A search of films with (11-20) faces that contain nitrogen for a specified work function

Using PBEsol in GPAW 26.7.0, we compute the work function of 9 films with (11-20) faces that contain nitrogen one by one until a candidate reaches 3.88 eV within 0.09 eV. We list the mean nearest-neighbour distance of all candidates, taken from earlier calculations, in the table below.

| candidate | crystal structure | film | mean nearest-neighbour distance (Å) |
|---|---|---|---|
| Ca2N(11-20) | – | 9 Å, Ca at the surface | 2.2668 |
| Sc5In5P4N6(11-20) | – | 8 Å, P at the surface | 2.2551 |
| Sr4Ca6N5(11-20) | – | 9 Å, Sr at the surface | 2.3125 |
| Ba4Ca6N5(11-20) | – | 9 Å, Ba at the surface | 2.3509 |
| MoN(11-20) | WC type | 5.7 Å | 2.0724 |
| ZnSiN2(11-20) | R-3m | 4.2 Å | 1.9265 |
| NbN(11-20) | WC type | 7.3 Å | 2.1274 |
| Na3N(11-20) | P6/mmm | 8.9 Å | 2.3662 |
| Al3AsN2(11-20) | P3m1 | 9.8 Å | 1.9681 |

The choice of candidates follows a trend seen in earlier results for films with (11-20) faces that contain nitrogen. In these, a larger mean nearest-neighbour distance usually comes with a smaller work function.

The search begins with ZnSiN2(11-20), which yields 4.51 eV. To bring the value down, we move to MoN(11-20), which has a larger mean nearest-neighbour distance (2.0724 Å). Its result is 4.41 eV. The value exceeds the target. We therefore choose NbN(11-20), whose mean nearest-neighbour distance is larger at 2.1274 Å, and obtain 4.09 eV. A larger mean nearest-neighbour distance should lower the result, so we calculate Sc5In5P4N6(11-20), with 2.2551 Å, and find 3.91 eV. This crystal fulfils the criterion, which concludes the search.